Which of 11 crystals that contain indium has a band gap of 3.62 eV, within 0.10 eV? The band gap is calculated for one candidate at a time with HSE06@PBE in GPAW. The geometries used here come from an earlier relaxation with PBEsol.

Each candidate is listed below with its mean atomic mass, which is already known.

\begin{tabular}{lr}
\hline
candidate & mean atomic mass (u) \\
\hline
CaIn2Se4 (Aem2) & 83.66 \\
AlInB6N8 (Cm) & 19.92 \\
Al5In2AsP6 (Cm) & 44.67 \\
Al3InN4 (P6\_3mc) & 31.47 \\
YAl2InO6 (R3) & 35.37 \\
AlGaIn2O6 (R-3) & 42.23 \\
Al5InN6 (R3) & 27.81 \\
AlInSbP (R3m) & 73.63 \\
LuGa2InO6 (P-3m1) & 52.52 \\
AlIn2N3 (Imm2) & 49.77 \\
AlGa3In2As6 (P31m) & 76.28 \\
\hline
\end{tabular}

The choice is guided by earlier results for crystals that contain indium. In these, a higher mean atomic mass mostly comes with a smaller band gap. The search starts with AlGa3In2As6. The result is 0.76 eV. Below the target. The search turns to YAl2InO6, whose mean atomic mass is 35.37 u, a lower value. Its result is 5.12 eV. Linear estimate from the last two results: mean atomic mass of about 49.44 u. Nearest remaining candidate: AlIn2N3, at 49.77 u. Result: 1.58 eV. A straight line through the last two results puts the target at a mean atomic mass of about 41.47 u. Of the candidates left, AlGaIn2O6 comes nearest, with 42.23 u. It gives 3.56 eV. The crystal meets the target. No further candidates are needed.